**Biaxial strain in the (001) plane as a route to a target minimum direct gap in PdPtSe2S2 (P2_1/c)**

This search looks for the biaxial strain in the (001) plane at which the minimum direct gap of PdPtSe2S2 (P2_1/c) equals 0.709 eV, to within 0.007 eV. All runs are done with PBEsol in VASP 6.6.1. Only -0.8, 0, +0.8 and +1.6 % are possible as settings for the runs.

Starting at 0 %, the calculation gives 0.724 eV. This is above the target, and one run cannot tell which way to move. A second run at +0.8 % gives 0.756 eV. That step moved away from the target. So the next run goes the other way, to -0.8 %. It gives 0.687 eV. The target of 0.709 eV lies between the results for -0.8 % and 0 %, which are neighbouring settings. Neither result is within the tolerance. The closer one is 0 %, with 0.724 eV. A straight line between the two results reaches the target at about -0.32 %.